The question here is at which biaxial strain in the (0001) plane the strain normal to the plane of WN (P6_3/mmc) reaches 0.876 %, within 0.200 %. It is answered with PBEsol calculations in Quantum ESPRESSO 7.5. For this question the available runs cover -3, -1.5, +1.5 and +3 % only.

Starting at +3 %, the calculation gives -1.782 %. Given that a crystal that is stretched in a plane usually gets thinner across it, a result that is too low calls for a move toward +1.5 %. The run there gives -0.879 %. A linear estimate from the last two results puts the target near -1.4 %, so the next run is at -1.5 %, the closest setting available, and gives 0.886 %. This result lies within the tolerance, and the search ends.

All runs from the steps above are collected in the table below, kept in the order in which they were done.

| strain (%) | normal strain (%) |
|---|---|
| 3 | -1.782 |
| 1.5 | -0.879 |
| -1.5 | 0.886 |